Question: at which biaxial strain in the (0001) plane does the volume per atom of Ga8AsP7 (R3) reach 19.19 Å³, within 0.05 Å³? Calculations with PBEsol in VASP 6.6.1 answer it. Runs are available only at -2, -1, 0, +1 and +2 %.

First run: 0 %, giving 18.64 Å³.

The value is too low, and stretching a crystal usually gives it more volume. So +1 % comes next. It gives 18.92 Å³.

By a straight line through the last two results, the target lies near +2.0 %. So the next run is at +2 %. It gives 19.20 Å³.

That is close enough to 19.19 Å³. Search done after three runs.